Finding a crystal with the required maximum zone-centre phonon frequency without LO shift among crystals of space group I-4m2

Problem: which of the 10 crystals of space group I-4m2 has a maximum zone-centre phonon frequency without LO shift of 669 cm⁻¹, to within 30 cm⁻¹? The maximum zone-centre phonon frequency without LO shift is calculated with SevenNet-l3i5 in SevenNet 0.13.0, one candidate at a time. Earlier calculations give the volume per atom of each candidate, listed below.

\begin{tabular}{lr}
\hline
candidate & volume per atom (Å³) \\
\hline
GdFeCoGe2 & 16.219 \\
EuAl3Ga & 21.461 \\
Sc2Ga2SbN5 & 14.065 \\
YSc2Ga2N5 & 14.178 \\
ErNbO4 & 14.960 \\
ScTaSi2O8 & 10.649 \\
YTaSi2O8 & 11.321 \\
TiTaO4 & 12.634 \\
LaTaSi2O8 & 12.035 \\
AlCuPt2 & 14.412 \\
\hline
\end{tabular}

For crystals of space group I-4m2, earlier results show the maximum zone-centre phonon frequency without LO shift is mostly lower where the volume per atom is larger. That points the way.

Starting with AlCuPt2, the calculated maximum zone-centre phonon frequency without LO shift is 229 cm⁻¹. Since the value falls short of the target, we choose a smaller volume per atom: ScTaSi2O8 (10.649 Å³), which gives 1008 cm⁻¹. From the last two results, a straight line places the target at about 12.287 Å³ in volume per atom. We take LaTaSi2O8 (12.035 Å³) and obtain 1021 cm⁻¹. For LaTaSi2O8 the value moved the wrong way, so the volume per atom is clearly not the only factor. The search carries on. Since the value exceeds the target, we choose a larger volume per atom: YSc2Ga2N5 (14.178 Å³), which gives 664 cm⁻¹. The result agrees with the target of 669 cm⁻¹ within the tolerance, so this is the crystal sought.